## Searching crystals that contain hydrogen for a wanted minimum direct gap

Using PBE in GPAW, I compute the minimum direct gap of one candidate after another among 12 crystals that contain hydrogen until one is at 2.93 eV to within 0.20 eV. The structures are not relaxed at this level. I took them from a PBEsol relaxation done beforehand. Known beforehand for all candidates: the mean atomic mass, as follows.

| candidate | mean atomic mass (u) |
|---|---|
| LiSnH3 (P4mm) | 25.73 |
| KHSO4 (P2_1/c) | 19.45 |
| LiH (rock salt) | 3.97 |
| YInH6O6 (P-6) | 21.84 |
| LiV2HO6 (R3) | 20.58 |
| AlHO2 (Pa-3) | 15.00 |
| TiWH2O6 (R3) | 32.97 |
| PbH2 (Pnma) | 69.74 |
| KH (rock salt) | 20.05 |
| BaAlGeH (P3m1) | 59.49 |
| NaH (rock salt) | 12.00 |
| YInAg2H8 (I-4) | 35.63 |

I go by a trend among crystals that contain hydrogen: a higher mean atomic mass usually comes with a smaller minimum direct gap. Candidate 1 is BaAlGeH. Result: 1.21 eV. Below target. Next candidate: YInAg2H8, mean atomic mass 35.63 u, which is lower. It gives 0.47 eV. YInAg2H8 went the wrong way, contrary to the rule of thumb. Clearly the mean atomic mass is not the only factor. To bring the value up I chose NaH, whose mean atomic mass of 12.00 u is lower. Its result is 4.78 eV. Linear estimate: mean atomic mass about 22.14 u. Nearest remaining: YInH6O6, 21.84 u. Result: 3.11 eV. This is within tolerance, so the search ends here after four runs.